The search covers 10 crystals of space group I-42m that contain oxygen. Lattice parameter a is calculated successively with r2SCAN in GPAW 26.7.0 until a value within 0.0200 Å of 5.7248 Å is found. Mean atomic mass of the candidates, known in advance:

```
candidate,mean atomic mass (u)
KYNb2O6,41.0
BaCaRu2O6,47.6
NaLaZr2O6,44.0
NaLaTi2O6,35.4
SrTiAl2O6,28.5
KLaHf2O6,63.1
NaLaHf2O6,61.5
LaYAl2O6,37.8
CaRu2PbO6,54.5
ZrHf2TiO8,52.0
```

Among crystals of space group I-42m that contain oxygen, a higher mean atomic mass has mostly gone with a larger lattice parameter a in earlier results, and the search uses this.

The first candidate is NaLaHf2O6. Its lattice parameter a is 5.6756 Å. The value is too low. KLaHf2O6, whose mean atomic mass is higher at 63.1 u, is calculated next and gives 5.7214 Å. This is the crystal being searched for, and the search ends.